The task is to find the isotropic strain that gives Ir (fcc) a volume per atom of 13.2 Å³ within 0.1 Å³. Each run is a PBE calculation in the unnamed code. Calculations can only be done at -3, -2.5, -2, -1.5, -1, -0.5, 0, +0.5, +1, +1.5, +2, +2.5 and +3 %.

A first calculation at 0 % returns 14.5 Å³.
So far the value is too high. The next setting follows from the fact that a stretched lattice has more volume per atom, which points to -1 %. Its result is 14.1 Å³.
From the last two runs, a linear estimate lands at about -3.25 %. At -3 %, the closest setting available, the result is 13.2 Å³.
With this result inside the tolerance, the search is complete after three runs.